# Determination of the pressure at which LaNbAlPbO6 (F-43m) attains a target volume per atom

The aim was to find the pressure for which the volume per atom of LaNbAlPbO6 (F-43m) equals 11.251 Å³ to within 0.050 Å³. To this end, PBE calculations were run with VASP 6.6.1. Only the settings 0, 5, 10 and 20 GPa can be used for the runs.

The starting point was 0 GPa, for which 12.326 Å³ was found. A value that is too high has been obtained up to this point. Since pressure lowers the volume per atom, the setting 10 GPa is selected next, and the result is 11.718 Å³. A straight line through the last two runs reaches the target at about 17.7 GPa. The nearest available setting, 20 GPa, was used next and gave 11.239 Å³. The target of 11.251 Å³ is thus met within the tolerance, and the search is ended after three runs.